For TiH2 (I4/mmm), the biaxial strain in the (001) plane is sought at which the density of states near the Fermi level equals 0.259 states/eV per atom within 0.010 states/eV per atom. The search uses r2SCAN as implemented in VASP 6.6.1. Calculations can be run only at the following settings: -1.6, -0.8, 0, +0.8 and +1.6 %.

At 0 %, the starting point, the result is 0.328 states/eV per atom. Too high so far. A second run, needed to establish the direction, is made at +0.8 % and returns 0.290 states/eV per atom.

A straight line through the last two runs reaches the target at about +1.45 %. The nearest available setting is +1.6 %, which gives 0.265 states/eV per atom. This falls within tolerance, so the search is complete after three runs.